At what share of Pd replaced by Ru does Pd (fcc) reach a volume per atom of 13.9 Å³, to within 0.1 Å³? To find out, we run PBEsol calculations in VASP at several settings. The set of settings that can be run is fixed to 0, 25, 50, 75 and 100 %.

Our first setting is 75 %, which gives 13.6 Å³. This is too low. To find out which way the value moves, we make a second run at 100 % and get 13.4 Å³. The last step went the wrong way, so we turn around and try 25 %, on the other side. It gives 14.2 Å³. Drawing a straight line through the last two points puts the target near 53 %. We run at 50 %, the closest setting we can use, and get 13.9 Å³. The result falls within the tolerance, which completes the search.